Here the question is which of 9 crystals that contain hafnium reaches a Young's modulus of 135.3 GPa, within 8.0 GPa. We answer it by calculating one candidate after another with PET-OMat-S in UPET.

Earlier calculations supply the formation energy for all candidates, and the table below lists them.

<table>
<tr><th>candidate</th><th>structure</th><th>formation energy (eV/atom)</th></tr>
<tr><td>Hf2Nb2CN3</td><td>Pm</td><td>-1.2935</td></tr>
<tr><td>HfZnGa</td><td>P-62m</td><td>-0.2630</td></tr>
<tr><td>ZrHf2CrC4</td><td>C2/m</td><td>-0.5788</td></tr>
<tr><td>HfTa6NbSi8</td><td>Amm2</td><td>-0.2997</td></tr>
<tr><td>HfCrAlC</td><td>P6_3mc</td><td>-0.3962</td></tr>
<tr><td>ZrHf2WN4</td><td>P2/m</td><td>-1.3461</td></tr>
<tr><td>HfNb2CN2</td><td>Imm2</td><td>-1.1080</td></tr>
<tr><td>Hf5TaSi2C4</td><td>P-3m1</td><td>-0.8585</td></tr>
<tr><td>HfTiSi</td><td>P-62m</td><td>-0.7239</td></tr>
</table>

The choice follows a trend from earlier results for crystals that contain hafnium: those with a higher formation energy mostly have a lower Young's modulus.

The first candidate is HfCrAlC, and its Young's modulus is 252.0 GPa. That is too high, so the next candidate has a higher formation energy: HfZnGa, at -0.2630 eV/atom. It gives 134.9 GPa. This crystal fits the target of 135.3 GPa, and the search concludes after two runs in total.